**The biaxial strain in the (100) plane that gives ReSnTe2S2 (Imm2) a chosen volume per atom**

The task is to find the biaxial strain in the (100) plane that brings the volume per atom of ReSnTe2S2 (Imm2) to 29.107 Å³, within 0.030 Å³. Each run uses PET-OMat-S in UPET. Runs are possible at -0.5, 0, +0.5 and +1 % only.

Starting at 0 %, the calculation gives 28.609 Å³. So far the result is too low, and stretching a crystal usually gives it more volume. The next run therefore uses +1 % and yields 29.093 Å³. This meets the target of 29.107 Å³ within the tolerance, so no further run follows.